The question is which of 8 crystals of space group R32 has a mean nearest-neighbour distance of 2.1119 Å, within 0.0200 Å. The mean nearest-neighbour distance is calculated with SevenNet-l3i5 in SevenNet, one candidate at a time.

Here are the candidates with their mean atomic mass, which is known beforehand.

| candidate | mean atomic mass (u) |
|---|---|
| KLiNb2O6 | 32.8 |
| VCr2N3 | 32.8 |
| LaYAl2Se6 | 75.6 |
| VMo2N3 | 47.5 |
| HgPbO3 | 91.2 |
| GaInS3 | 56.1 |
| SrTiGa2O6 | 37.1 |
| VW2N3 | 76.8 |

A rule of thumb from earlier work on crystals of space group R32: where the mean atomic mass is higher, the mean nearest-neighbour distance is mostly larger. This guides the choice here.

The first candidate is HgPbO3, and its mean nearest-neighbour distance comes out at 2.2431 Å. That is too high, so the next candidate should have a lower mean atomic mass: VW2N3, with 76.8 u. It gives 2.1540 Å. Drawing a straight line through the last two points, the target sits near a mean atomic mass of 70.0 u. The closest remaining crystal is LaYAl2Se6, at 75.6 u, which gives 2.6208 Å. The result for LaYAl2Se6 moved away from the target. The mean atomic mass is a guide here, not the whole story. We are above the target, so I chose KLiNb2O6, which has a lower mean atomic mass (32.8 u). The calculation gives 2.1045 Å. So this crystal is the one, found after four runs.